Among 9 crystals of space group R3m that contain phosphorus, one was sought with a band gap of 1.224 eV, within 0.070 eV. The LDA calculations, run in Elk, took one candidate at a time. The structures used here had first been relaxed with PBEsol. For each candidate, the mean atomic mass was known beforehand:

```
candidate,mean atomic mass (u)
Al2AsP,40.0
TlBAsP,80.3
ZnGaPS,49.5
AlInP2,50.9
In2AsP,83.9
Al2SbP,51.7
GaAlP2,39.7
ZnAlPS,38.8
ZnInPS,60.8
```

For crystals of space group R3m that contain phosphorus, earlier results suggested that a higher mean atomic mass usually meant a smaller band gap, so the search followed that lead. The calculation for ZnInPS, the first candidate, gave 0.593 eV. Since the value was below the target, ZnGaPS was tried next, with a lower mean atomic mass of 49.5 u. The result was 1.649 eV. A straight line through the last two results put the target at a mean atomic mass of about 54.0 u. Of the remaining candidates, Al2SbP came nearest, with 51.7 u, and it gave 0.310 eV. The value was too low, pointing to a lower mean atomic mass. The next candidate, AlInP2 with 50.9 u, gave 1.250 eV. The match was close enough to 1.224 eV, and the search among the crystals ended with this one.